We look for the biaxial strain in the (001) plane at which the in-plane stress of GeSnO4 (P2/c) reaches 4.19 GPa, within 0.80 GPa, and answer this with PET-MAD-S 1.6 calculations in UPET 0.3.1. At present the workflow accepts just the settings -2, -1, +1 and +2 %.

We start at +2 % and get 6.99 GPa. The last run leaves the value too high. It is known that more stretching needs more tensile stress. Accordingly, the next run takes +1 %, giving 3.69 GPa. The result matches 4.19 GPa within the tolerance, and the search stops after two runs. If we interpolate between the runs, exactly 4.19 GPa falls at about +1.15 %.